## Worked example: choosing from sheets that contain arsenic by electron affinity

Worked exercise: from a list of 13 sheets that contain arsenic, identify one with an electron affinity of 4.3 eV, give or take 0.1 eV. The calculations use r2SCAN+D3(BJ) in GPAW and are done one by one.

The following table lists the band gap of the candidates, as found in earlier calculations.

| candidate | form | band gap (eV) |
|---|---|---|
| GeAsSe | single layer | 2.253 |
| As2Te3 | 2 layers | 0.624 |
| B2AsN | single layer | 1.534 |
| As2S3 | single layer | 2.533 |
| TiZnAs2S8 | 2 layers | 0.615 |
| As2Se3 | 3 layers | 1.754 |
| As2O3 | 3 layers | 4.029 |
| GeAs | 2 layers | 1.246 |
| AsPO4 | single layer | 5.013 |
| Ge3As2P | 2 layers | 1.231 |
| SbAsI6 | single layer | 2.291 |
| SbAsO4 | 2 layers | 3.979 |
| AsPTe3 | single layer | 0.545 |

For sheets that contain arsenic, earlier results indicate that the electron affinity is mostly smaller where the band gap is larger. We let this steer the search.

We begin with Ge3As2P, and its electron affinity is found to be 3.9 eV.

The result is below the target. The next candidate should have a smaller band gap, and TiZnAs2S8, at 0.615 eV, gives 5.6 eV.

Too high, so a larger band gap is wanted. We take As2Te3 (0.624 eV), which yields 4.2 eV.

With this result we have found the crystal sought, and the search ends.